**The estimated Vickers hardness of crystals that contain gallium and the search for a target value**

This part of the report searches 11 crystals that contain gallium for one with an estimated Vickers hardness of 4.3 GPa, within 0.2 GPa, and the estimated Vickers hardness of each candidate is calculated in turn with PET-OMAD-S in UPET. The formation energy of each candidate is already known from earlier calculations and is listed in the table below.

```
candidate         structure  formation energy (eV/atom)
GaIn2N3               I-4m2                      -0.168
Al2GaSb2As             P3m1                      -0.187
Ga2BSb3                P3m1                       0.172
AlGaIn4As6             P3m1                      -0.230
Al6Ga4In2As3P9           P1                      -0.411
Ga2InAs2P              Imm2                      -0.286
GaInBAs3               P3m1                       0.080
GaP                wurtzite                      -0.397
GaN             zinc blende                      -0.606
AlGa2In3P6             P31m                      -0.296
GaIn4SbAs4              R3m                      -0.185
```

Previous results for crystals that contain gallium reveal a tendency for a higher formation energy to accompany a lower estimated Vickers hardness, and the candidates were chosen with this in mind.

I started with Ga2InAs2P, and its estimated Vickers hardness comes out as 4.9 GPa. This is too high, so the next candidate should have a higher formation energy: Al2GaSb2As, with a formation energy of -0.187 eV/atom, which gives 4.4 GPa. Since this result lies within the tolerance, this crystal is the one being looked for, and the search was complete after two runs.